My aim was to find a crystal among 11 crystals that contain aluminium with a transverse speed of sound of 5.46 km/s, allowing a deviation of 0.08 km/s. Each candidate was calculated separately with r2SCAN in the unnamed code.

Since the mean atomic mass was already available for all candidates, I collected it in this table.

| candidate | mean atomic mass (u) |
|---|---|
| LaSc2AlO6 (R3) | 35.2 |
| AlInP2 (Cm) | 50.9 |
| BaTaAlPbO6 (F-43m) | 64.8 |
| InAlN2 (P3m1) | 42.5 |
| Y2Al5In (I4/mmm) | 53.4 |
| AlIn3N4 (R-3m) | 53.4 |
| Al2FeRh (Heusler) | 53.2 |
| LuAl2 (cubic Laves) | 76.3 |
| Al2GaN3 (P3m1) | 27.6 |
| AlGaInP3 (P6_3mc) | 50.7 |
| Sc3AlN4 (P4/mmm) | 27.2 |

I chose the next candidate based on earlier results for crystals that contain aluminium, where a higher mean atomic mass usually comes with a lower transverse speed of sound.

For LuAl2, the first candidate, I got a transverse speed of sound of 3.32 km/s. This was too low, so I chose a crystal with a lower mean atomic mass next: InAlN2, whose mean atomic mass is 42.5 u. It gave 3.80 km/s. Because the result was too low, I looked for a lower mean atomic mass and chose Sc3AlN4 at 27.2 u. I got 6.37 km/s. The straight line through the two most recent results meets the target at a mean atomic mass of about 32.6 u. The nearest candidate still left was LaSc2AlO6 (35.2 u), which gave 3.85 km/s. A linear estimate from the last two results pointed to a mean atomic mass of about 30.1 u. I picked Al2GaN3, with 27.6 u, as the closest remaining crystal and obtained 5.42 km/s. So this is the crystal I was searching for, and I stopped at this point.